Problem: find a crystal among 13 films that contain hydrogen with an electron affinity of 3.3 eV, within 0.1 eV. Method: calculate the electron affinity with r2SCAN in GPAW 26.7.0, candidate by candidate.

From earlier calculations we know the band gap of each candidate. These values are collected below.

| candidate | crystal structure | film | band gap (eV) |
|---|---|---|---|
| BaH2(100) | Pnma | 6.6 Å | 3.070 |
| KHF2(100) | I4/mcm | 5.5 Å | 7.923 |
| Ca3H2I4(100) | I4/mmm | 17.9 Å | 3.139 |
| InHO2(100) | Pmn2_1 | 8.3 Å | 2.028 |
| SrH2(001) | Pnma | 7.2 Å | 3.604 |
| MgH2(001) | rutile | 18.0 Å | 4.059 |
| CaH2(010) | Pnma | 3.6 Å | 4.087 |
| Li4PH(001) | I4_1/a | 9.0 Å | 1.847 |
| Na2PtH6(111) | Fm-3m | 12.5 Å | 4.188 |
| YH2Cl(11-20) | P6/mmm | 11.4 Å | 1.700 |
| LiH(001) | rock salt | 10.1 Å | 2.884 |
| Ge4H(0001) | – | 13 Å, H-capped, H at the surface | 0.291 |
| SrAlSnH(11-20) | P3m1 | 6.7 Å | 0.244 |

Among films that contain hydrogen, a larger band gap mostly goes with a smaller electron affinity, according to earlier results. We use this to choose the next candidate.

For the first candidate, LiH(001), the calculation gives 1.4 eV. Since the value is too low, we choose SrAlSnH(11-20), whose band gap is smaller, at 0.244 eV. Its result is 3.8 eV. From a straight line through the two latest results, we expect the target near a band gap of 0.794 eV. The nearest remaining candidate is Ge4H(0001), with 0.291 eV, which gives 4.3 eV. Contrary to expectation, the result for Ge4H(0001) lies further from the target. The band gap is only a rough guide, and we continue. To bring the value down, we pick a crystal whose band gap is larger: Li4PH(001), at 1.847 eV. The result is 1.6 eV. A linear estimate based on the last two results points to a band gap of about 0.867 eV. We take YH2Cl(11-20), whose band gap of 1.700 eV is closest among those left, and get 3.3 eV. This is the crystal we were looking for, so the search ends here.